The goal is an effective electron mass of 0.796 mₑ for Ti2SiSnO8 (Pmmm), within 0.005 mₑ. We vary the pressure and calculate each setting with vdW-DF-C09 in SIESTA 5.4.2. All structures come from a prior relaxation with r2SCAN. We pick the answer from 0, 4, 8 and 16 GPa, because those are the only settings we can run.

Our first run uses 0 GPa and returns 0.762 mₑ. Our first run sits at an extreme setting, and its value comes out too low. Only settings on one side remain, so we try 8 GPa next, which gives 0.819 mₑ. The linear estimate from the last two runs points to about 4.8 GPa, so we run the nearest setting, 4 GPa, and get 0.794 mₑ. That is close enough to the target of 0.796 mₑ, and the search ends.

For reference, the next table shows each run from this page in the order in which it was made.

| pressure (GPa) | electron mass (mₑ) |
|---|---|
| 0 | 0.762 |
| 8 | 0.819 |
| 4 | 0.794 |